The aim is to find the pressure at which ZrHf3O8 (Cmmm) has a lattice parameter b of 10.1294 Å, within 0.0090 Å. The lattice parameter b is calculated with MACE-MPA-0 in MACE. The available settings are limited to 0, 5, 10 and 15 GPa.

We start at 0 GPa, which gives 10.1895 Å. It is known that pressure usually shortens the lattice parameters. With the value so far too high, the search moves to 5 GPa, which yields 10.1232 Å. This meets the target of 10.1294 Å within the tolerance, and no further runs are needed.